For PbTiO3 (P4mm), which biaxial strain in the (110) plane gives a density of 7.16 g/cm³, to within 0.02 g/cm³? Calculations with PBE, run in CP2K, will tell us. The runs are restricted to -3.6, -2.4, -1.2 and 0 %, and no other settings can be used.

The first calculation is made at −2.4 % and gives 7.44 g/cm³. The value so far is too high. Since stretching a crystal usually lowers its density, the next setting should be −1.2 %, which gives 7.30 g/cm³. A linear estimate from the last two runs puts the target at about 0.0 %. The nearest setting we can use is 0 %, giving 7.16 g/cm³. This is within the tolerance, so the search stops here.